### Finding the strain along [110] under uniaxial stress at which AlNi (CsCl type) reaches a target density

The density of AlNi (CsCl type) is to be brought to 5.895 g/cm³, within 0.005 g/cm³, by choosing the strain along [110] under uniaxial stress. The calculations use GPAW 26.7.0 with PBE. Calculations can be done at -2, -1, 0, +1 and +2 % and at no other setting.

A first calculation at 0 % yields 5.871 g/cm³. It is known that stretching a crystal usually lowers its density. With the current value too low, the search continues at -2 %, which yields 5.918 g/cm³. A linear estimate from the last two runs puts the target at about -1.0 %. The nearest available setting, -1 %, gives 5.897 g/cm³. This agrees with 5.895 g/cm³ to within the tolerance, and the search is complete.